We search 13 crystals of space group C2/m for one with a band gap of 0.9 eV within 0.1 eV, calculating the band gap with vdW-DF2 in SIESTA for one candidate at a time. The calculations start from structures relaxed with PBEsol.

Each candidate's mean atomic mass, known in advance, appears in the table below.

```
candidate,mean atomic mass (u)
Ti2TaNb2N5,53.3
SiGe2SnO8,35.0
AlCdIr4B4,95.2
ScAl2In3N6,44.0
ZrSiGe2O8,32.7
HfSiGe2O8,40.0
KCrO2,30.8
AlGaO3,28.9
Al2Ga2SnO8,33.9
ZnAlIr4B4,90.4
In2O3,55.5
AlInIr4B4,95.4
WMo2,125.2
```

Earlier results for crystals of space group C2/m show that those with a higher mean atomic mass mostly have a smaller band gap, and this trend guides the choice among the candidates. A first calculation for HfSiGe2O8 gives 2.2 eV. This is too high, so we turn to a crystal with a higher mean atomic mass: ZnAlIr4B4, with 90.4 u, gives 0.0 eV. This is too low, so we turn to a crystal with a lower mean atomic mass: In2O3, with 55.5 u, gives 0.9 eV. With this result, the search finds the crystal that matches the target of 0.9 eV.